Search over number of layers for NbS2 (CdI2 type), target work function 5.484 eV within 0.005 eV, using PBEsol in GPAW 26.7.0. Before these runs, each structure was relaxed with PBE+D3(BJ). Choice of setting is restricted to 1, 2, 3 and 5 layers.

Run 1, at 5 layers, gives 5.496 eV. With the first run at an end of the range and its value too high, only one direction is left. Running 3 layers gives 5.495 eV. Not yet there, so further on to 1 layer: 5.405 eV. Since the target falls between 1 layer and 3 layers, 2 layers is tried. It gives 5.483 eV. Done: 2 layers gives 5.483 eV, close enough to 5.484 eV, in four runs.